Which of 9 crystals that contain titanium reaches a formation energy of -1.653 eV/atom, within 0.060 eV/atom? Each candidate is calculated in turn with PET-OMAD-S in UPET. For each candidate the mean nearest-neighbour distance is known from earlier calculations and appears in the following table.

```
candidate          mean nearest-neighbour distance (Å)
ZrTiSi2 (P2_1/m)                                  2.53
ZrTiNbN3 (Imm2)                                   2.15
TiPt2Si (Pmc2_1)                                  2.49
Ti2Zn5Ir (I4/mmm)                                 2.66
ZrTiSi2Ge2 (F222)                                 2.64
Ti3Sn (P6_3/mmc)                                  2.88
Ti3PbB (Pm-3m)                                    2.34
HfTiVN3 (P3m1)                                    2.11
TiPd2Ir (Heusler)                                 2.67
```

Earlier results for crystals that contain titanium show that those with a larger mean nearest-neighbour distance mostly have a higher formation energy. The choice of candidate follows this rule.

The calculation for ZrTiSi2Ge2, taken first, yields -0.580 eV/atom. Since the result lies above the target, the next candidate should have a smaller mean nearest-neighbour distance. The choice is HfTiVN3 (2.11 Å), giving -1.663 eV/atom. This crystal is therefore the one sought, found after two runs.